We want a crystal with a transverse speed of sound of 1.84 km/s, give or take 0.08 km/s, from a set of 10 crystals that contain indium. Each candidate gets its own SevenNet-l3i5 calculation in SevenNet 0.13.0. The mean atomic mass of every candidate is already known and listed below.

| candidate | mean atomic mass (u) |
|---|---|
| AlGa2In5Sb5P3 (Pm) | 90.1 |
| Al2GaInSbN3 (P1) | 50.3 |
| ScInSi2O7 (C2) | 29.8 |
| GaInCdSe4 (I-4) | 87.5 |
| AlInO3 (cubic perovskite) | 38.0 |
| AlGa3In2P6 (P3m1) | 54.3 |
| GaInSb2 (P-4m2) | 107.0 |
| In3AsPN (P3m1) | 77.4 |
| InAs (rock salt) | 94.9 |
| Mg2GaIn3O8 (R-3m) | 42.2 |

Earlier results for crystals that contain indium show that those with a higher mean atomic mass mostly have a lower transverse speed of sound. We use this to choose the next candidate. The search opens with ScInSi2O7, whose transverse speed of sound is 3.96 km/s. Since the result is too high, we turn to InAs, which has a higher mean atomic mass (94.9 u). It gives 1.81 km/s. This is the crystal we were looking for, so the search stops here.